This section searches 10 crystals with the rock-salt structure that contain nitrogen for one with a longitudinal speed of sound of 4.85 km/s within 0.08 km/s. Each candidate's longitudinal speed of sound is calculated in turn with SevenNet-l3i5, using SevenNet.

The mean nearest-neighbour distance of each candidate is known from earlier calculations and is listed below.

| candidate | mean nearest-neighbour distance (Å) |
|---|---|
| TmN | 2.405 |
| InN | 2.355 |
| AlN | 2.032 |
| ZrN | 2.307 |
| NbN | 2.226 |
| LuN | 2.377 |
| GaN | 2.137 |
| HfN | 2.269 |
| ThN | 2.588 |
| YN | 2.460 |

Earlier results for crystals with the rock-salt structure that contain nitrogen show that those with a larger mean nearest-neighbour distance mostly have a lower longitudinal speed of sound, and this guides the choice of candidates.

1. First to be calculated is NbN, with a longitudinal speed of sound of 6.76 km/s.
2. With the value above the target, a candidate with a larger mean nearest-neighbour distance is needed, and TmN (2.405 Å) gives 5.56 km/s.
3. Drawing a straight line through the two latest results gives a mean nearest-neighbour distance of about 2.511 Å. YN, with 2.460 Å, is the nearest of those remaining and gives 7.19 km/s.
4. The result for YN moved away from the target, against the rule of thumb, so the mean nearest-neighbour distance is evidently not the only factor. The search continues. Since the result is above the target, ThN is chosen next for its larger mean nearest-neighbour distance of 2.588 Å. Its result is 4.82 km/s.

This meets the target of 4.85 km/s to within tolerance, and the search among the crystals ends.